A target phonon-limited resistivity at 300 K of 38.2 μΩ cm, with a tolerance of 0.8 μΩ cm, is set for Ti2Cd (I4/mmm). The required biaxial strain in the (001) plane is located by calculations with PBEsol in the unnamed plane-wave code. The available settings are limited to -0.8, 0, +0.8 and +1.6 %.

The search is started at 0 %, where 36.0 μΩ cm is obtained. The value falls short of the target. Since the direction is not known from a single run, a second run is made at +1.6 %, giving 42.6 μΩ cm. A straight-line estimate through the last two points gives about +0.53 %. The nearest available setting is +0.8 %, and it yields 40.0 μΩ cm. The search ends without a setting being found. The results for 0 % and +0.8 %, which are neighbours among the available settings, enclose 38.2 μΩ cm, yet both lie outside the tolerance. +0.8 % comes closest, at 40.0 μΩ cm. By linear interpolation, 38.2 μΩ cm would be reached at about +0.44 %.